The objective was a minimum direct gap of 2.6 eV, within 0.1 eV, from one of 8 films that contain scandium. Candidates were calculated one after another in the unnamed code with r2SCAN+rVV10.

Values of mean nearest-neighbour distance for all candidates, taken from previous calculations, were as follows.

```
candidate             crystal structure                     film  mean nearest-neighbour distance (Å)
YScIn2N4(11-20)                       –    7 Å, Y at the surface                                 2.10
Sc2Tl5Bi3Te10(11-20)                  –  11 Å, Sc at the surface                                 3.02
Y2ScGaN4(11-20)                     R3m                    8.2 Å                                 2.14
ScInO3(0001)                        R-3                    4.7 Å                                 2.01
ScAl2InO6(010)                   P2_1/c                   10.3 Å                                 1.84
YSc2In2N5(010)                     Imm2                    4.6 Å                                 2.24
ScIn2Cu3O6(010)                    C2/m                   14.8 Å                                 1.89
Sc2GeTe3Se(010)                    Imm2                   14.5 Å                                 2.71
```

Earlier results for films that contain scandium showed that those with a larger mean nearest-neighbour distance mostly had a smaller minimum direct gap. This trend was used to choose the next candidate.

A first calculation for ScIn2Cu3O6(010) returned 0.8 eV. Too low. The next candidate, ScAl2InO6(010), had a smaller mean nearest-neighbour distance (1.84 Å) and gave 2.6 eV. The result met the target of 2.6 eV within the tolerance, so this was the crystal being sought.